Using PBEsol in VASP 6.6.1, we look for the share of Sb replaced by Bi at which TaSbSe4 (single layer) reaches a mean nearest-neighbour distance of 2.6190 Å, allowing 0.0008 Å either way. The available settings are 0, 25, 50, 75 and 100 %, and no others can be run.

We start at 0 % and get 2.6107 Å.

The first run already used the setting at one end of the range, and the result came out too low. That leaves only the settings on one side, so the next run uses 50 %, which gives 2.6189 Å. That lands within the tolerance, so we are done after two runs.